We looked for a crystal with a bulk modulus of 113.3 GPa, give or take 5.0 GPa, among 13 crystals that contain gallium. Candidates were calculated one by one with PBE in VASP.

From earlier calculations, the candidates have the following values of formation energy:

```
candidate           formation energy (eV/atom)
AlGa2Sb3 (Imm2)                        -0.1603
GaIn4Sb3As2 (R3m)                      -0.1264
LiGa2Pd (Heusler)                      -0.5201
GaFe3 (Cu3Au type)                     -0.1325
GaIn3As4 (P-43m)                       -0.2541
BaLaGaO4 (I4mm)                        -2.6284
Y3GaN4 (P-43m)                         -1.0964
GaIn3As2P2 (P-4m2)                     -0.2465
Al3GaIn2P6 (Cm)                        -0.4467
AlGaBiSb (R3m)                         -0.0461
GaCuO2 (P6_3/mmc)                      -1.3225
AlGa3Sb4 (P3m1)                        -0.1495
Ti3GaN4 (Pm-3m)                        -1.1851
```

For crystals that contain gallium, earlier results point to a rule: a higher formation energy usually means a lower bulk modulus. That guides the choice of candidates.

The search begins with Ti3GaN4, at 246.2 GPa.

Since that is too high, we pick AlGaBiSb, whose formation energy is higher at -0.0461 eV/atom. Its result is 41.4 GPa.

Drawing a straight line through the last two points, the target should sit near a formation energy of -0.4460 eV/atom. Al3GaIn2P6 is nearest among those left, with -0.4467 eV/atom, and comes out at 73.1 GPa.

A linear estimate from the last two results points to a formation energy of about -0.9547 eV/atom. The closest remaining candidate is Y3GaN4, at -1.0964 eV/atom, and it gives 116.2 GPa.

So this is the crystal we were looking for.